In this example we ask at which share of Zn replaced by Cd the lattice parameter a of ZnTe (zinc blende) reaches 6.38 Å, within 0.02 Å. We answer the question with calculations using PBEsol in GPAW. In the present case, a calculation can be run at 0, 25, 50, 75 and 100 % only.

To begin with, we try 25 %, and the result is 6.16 Å. We are below the target, and from one result we cannot yet tell the direction. We therefore calculate at 50 % as well, with the result 6.26 Å. The last two runs define a straight line, which crosses the target at approximately 80 %. At the nearest available setting, 75 %, we obtain 6.37 Å. This lies within the tolerance, and we stop the search at this point.